For TiRuO3 (R3c), the pressure is varied until the effective hole mass equals 0.940 mₑ within 0.010 mₑ. Each run is an r2SCAN calculation in GPAW. The accessible settings are limited to 0, 2.5, 5 and 7.5 GPa.

The search starts at 0 GPa, which gives 1.110 mₑ. The first run used an end setting of the range and the result was too high. Only settings on one side remain. The next run uses 5 GPa, which gives 0.976 mₑ.

Drawing a straight line through the last two points puts the target near 6.3 GPa. The run at 7.5 GPa, the closest available setting, gives 0.920 mₑ. The results for the adjacent settings 5 GPa and 7.5 GPa enclose 0.940 mₑ, yet each lies outside the tolerance. The closest result belongs to 7.5 GPa and amounts to 0.920 mₑ. Joining the two results by a straight line gives an estimate of about 6.6 GPa for the target.